Matching a specified mean nearest-neighbour distance among crystals of space group Pmm2 that contain carbon

The question is which of 10 crystals of space group Pmm2 that contain carbon has a mean nearest-neighbour distance equal to 1.89 Å to within 0.01 Å. Candidates are calculated one after another with r2SCAN+rVV10, using VASP. The mean atomic mass of each candidate is already known and is listed below.

| candidate | mean atomic mass (u) |
|---|---|
| GeSn3C4 | 59.6 |
| Ta2NbVC4 | 69.2 |
| Si3GeC4 | 25.6 |
| SiPbC2 | 64.8 |
| SiSnC2 | 42.7 |
| HfSiC2 | 57.6 |
| Si7C9 | 19.0 |
| TiSiC2 | 25.0 |
| TaSiC2 | 58.3 |
| GePb3C4 | 92.8 |

For crystals of space group Pmm2 that contain carbon, earlier results indicate that mean atomic mass and mean nearest-neighbour distance mostly rise together: a higher mean atomic mass goes with a larger mean nearest-neighbour distance. This relation is used to select candidates. Starting with HfSiC2, the calculation yields a mean nearest-neighbour distance of 1.83 Å. Since the value falls short of the target, the search moves to a higher mean atomic mass. SiPbC2, at 64.8 u, gives 1.89 Å. This is the crystal that was looked for. No further candidates are examined.